I looked for the pressure at which Y2GaInO6 (P-6m2) has a volume per atom of 12.33 Å³, within 0.05 Å³. The runs used PBEsol in Quantum ESPRESSO. The calculations can only be done at 0, 4, 8, 12 and 16 GPa, so those are the values to pick from.

I began with a run at 0 GPa. It came out at 13.14 Å³.

The value so far is too high. We know that pressure lowers the volume per atom. So I tried 4 GPa next. It gives 12.84 Å³.

A straight line through the two latest results hits the target near 10.8 GPa. The nearest setting is 12 GPa, and there the result was 12.33 Å³.

This lies within the tolerance of the target. The search took three runs.